For Sr2HfRuO6 (P4/mmm), the pressure is sought at which the lattice parameter c comes to 8.06 Å (within 0.01 Å). Calculations with PBE in CP2K 2026.2 were used for this. Calculations can be carried out at 0, 2.5, 5 and 10 GPa only.

The initial run was done at 0 GPa and yields 8.14 Å. The value so far is too high. Since pressure usually shortens the lattice parameters, the next run uses 2.5 GPa, which gives 8.10 Å. A straight line through the last two runs reaches the target at about 5.0 GPa. The nearest available setting is 5 GPa, which gives 8.06 Å. That lies within the tolerance, and no further runs were needed.

Each of the runs discussed above is collected in the table that follows, ordered as they were run.

```
pressure (GPa),c (Å)
0,8.14
2.5,8.10
5,8.06
```